**Which pressure gives Ba3ZrTi2O9 (Cmm2) the wanted lattice parameter a**

Here is how I found the pressure at which Ba3ZrTi2O9 (Cmm2) has a lattice parameter a of 5.6522 Å, to within 0.0040 Å. All runs were done with PBEsol in VASP 6.6.1. Runs are possible only at 0, 2.5, 5, 7.5 and 10 GPa, so that is the set of settings to choose from.

The first run, at 0 GPa, gave 5.6973 Å.

Since the value was too high and pressure usually shortens the lattice parameters, the sensible next step was 5 GPa. It gave 5.6521 Å.

Since this lies within the tolerance, the search was complete after two runs.

Interpolating between the runs, exactly 5.6522 Å would be reached at about 4.99 GPa.